Sought: the biaxial strain in the (0001) plane at which TaVSiC (R3m) has a density of states near the Fermi level of 0.87 states/eV per atom, within 0.01 states/eV per atom. Calculated with PBE in VASP 6.6.1. Calculations can be run at -1.2, 0, +1.2 and +2.4 % only.

At 0 % the result is 0.90 states/eV per atom. The result lies above the target, and a single run gives no direction. The run at +1.2 % gives 0.87 states/eV per atom. That is close enough to the target, so the search stops here.